Among 12 crystals of space group P2/m that contain molybdenum, one with a density of 11.679 g/cm³, within 0.200 g/cm³, is sought. Each candidate gets its own r2SCAN calculation in the unnamed plane-wave code. For guidance, the known mean atomic mass of all candidates:

| candidate | mean atomic mass (u) |
|---|---|
| TaNbMo2 | 116 |
| WMo5 | 111 |
| TiMo3 | 84 |
| HfNbMo2N4 | 65 |
| ZrNbMo2 | 94 |
| WMoN | 98 |
| VMoC | 53 |
| NbWMo2 | 117 |
| HfW2MoO8 | 64 |
| HfNbMo2 | 116 |
| TiNbMo2 | 83 |
| MgNbMo2 | 77 |

Among crystals of space group P2/m that contain molybdenum, a higher mean atomic mass has mostly gone with a higher density in earlier results, so that guides which candidate to try.

The search begins with MgNbMo2, whose density is 7.649 g/cm³. Since the value is too low, NbWMo2 is tried next for its higher mean atomic mass of 117 u. It gives 12.005 g/cm³. That is too high, so the next candidate should have a lower mean atomic mass: WMo5, with 111 u, which gives 11.703 g/cm³. Close enough to 11.679 g/cm³, so this crystal is the one looked for.